Determination of the pressure at which Cd3Ge3B2C2 (P-6m2) attains a specified density

The aim is a density of 6.44 g/cm³ (tolerance 0.02 g/cm³) for Cd3Ge3B2C2 (P-6m2), to be reached by adjusting the pressure. All runs are carried out with SevenNet at the SevenNet-l3i5 level. Runs are limited to the following settings: 0, 1.5, 3, 4.5 and 6 GPa.

The search is begun at 3 GPa, where 6.60 g/cm³ is found. So far the value is too high. It is known that pressure raises the density, and the search is therefore moved to 1.5 GPa, where 6.52 g/cm³ results. A linear estimate from the last two results places the target near 0.0 GPa. The closest setting available is 0 GPa, which yields 6.44 g/cm³. The result agrees with the target, 6.44 g/cm³, to within the tolerance. The search is therefore stopped.

In the table below, each run is given in the order in which it was performed.

| pressure (GPa) | density (g/cm³) |
|---|---|
| 3 | 6.60 |
| 1.5 | 6.52 |
| 0 | 6.44 |